The aim is to find, among 11 crystals that contain yttrium, a crystal with a minimum direct gap of 0.8 eV within 0.2 eV. Candidates are calculated one after another with TPSS in VASP. All geometries had been relaxed with PBEsol prior to the calculations reported here.

For every candidate, the mean atomic mass is known in advance and given below.

| candidate | mean atomic mass (u) |
|---|---|
| Y2TaNbO8 (P2) | 48.3 |
| YPO4 (P6_222) | 30.6 |
| LaYAl2O6 (Imm2) | 37.8 |
| Ba2YBiO6 (P4/mmm) | 66.9 |
| Sr2YVO6 (Fm-3m) | 41.1 |
| Lu2YAlO6 (I4/m) | 56.2 |
| LaYAl2O6 (P-3m1) | 37.8 |
| YAl3O6 (R3) | 26.6 |
| Y2ScAlN4 (R-3m) | 38.2 |
| Y2ScAlO6 (R-3) | 34.6 |
| Y2ScGaN4 (R3m) | 43.6 |

Earlier results indicate that, for crystals that contain yttrium, the minimum direct gap is mostly smaller where the mean atomic mass is higher. The choice of candidates follows this pattern.

1. The search begins with YAl3O6. Its minimum direct gap is 5.2 eV.
2. This is too high, so a crystal with a higher mean atomic mass is tried next: Y2TaNbO8, whose mean atomic mass is 48.3 u. It gives 3.9 eV.
3. Too high. A higher mean atomic mass should help, so Ba2YBiO6 (66.9 u) comes next and yields 0.7 eV.

This is the crystal that was sought, and no further candidates need to be checked.